A wanted mean nearest-neighbour distance for Si2GeSnO8 (Cmm2) by adjusting the strain along [100] under uniaxial stress

The aim is the strain along [100] under uniaxial stress at which Si2GeSnO8 (Cmm2) has a mean nearest-neighbour distance of 1.812 Å, to within 0.001 Å. Calculations use SevenNet-l3i5+D3(BJ) in SevenNet. The available settings are -3, -2, -1 and 0 %. No other setting can be run.

A first run at -2 % yields 1.815 Å. It is known that stretching a crystal usually moves its atoms apart. Because the current value is too high, the next run used -3 % and obtained 1.812 Å. That result is within the tolerance, and the search stops after two runs.